Which of the crystals that contain ruthenium has the density of states near the Fermi level we want?

Which of 15 crystals that contain ruthenium has a density of states near the Fermi level of 1.051 states/eV per atom, within 0.030 states/eV per atom? Calculations with PBE in VASP 6.6.1, one candidate at a time, can find out. These values rest on structures that had already been relaxed with a different method, PBEsol. Already on hand for all candidates is the mean atomic mass, given below.

| candidate | mean atomic mass (u) |
|---|---|
| Ba2RuO4 (I4/mmm) | 63 |
| KMnRuAs2 (I-4m2) | 69 |
| TiTaRu2 (P4/mmm) | 108 |
| TiAlRu2 (P4/mmm) | 69 |
| CoIr2Ru3 (P-3m1) | 124 |
| RuMoSi4 (P4/mmm) | 52 |
| YRu2Si2 (I4/mmm) | 69 |
| Al3Cu2Ru5 (P2/m) | 71 |
| BaCaRu2O6 (Pm) | 48 |
| TaVRu2 (P4/mmm) | 109 |
| ZnRu2Si (P4/mmm) | 74 |
| PdRuSi (Amm2) | 79 |
| HfTiCuRu (P4mm) | 98 |
| FeRuCS (Pmn2_1) | 50 |
| CrRu2Si (Heusler) | 71 |

A useful pattern holds for crystals that contain ruthenium in earlier results: a higher mean atomic mass mostly comes with a higher density of states near the Fermi level. The first candidate is BaCaRu2O6, and its density of states near the Fermi level comes out as 0.510 states/eV per atom. Below the target, then. Next in line is HfTiCuRu, chosen for its higher mean atomic mass of 98 u, and it gives 0.839 states/eV per atom. To bring the value up, a crystal with a higher mean atomic mass is chosen: CoIr2Ru3, at 124 u. It gives 1.062 states/eV per atom. This is the crystal the search was looking for, found after three runs.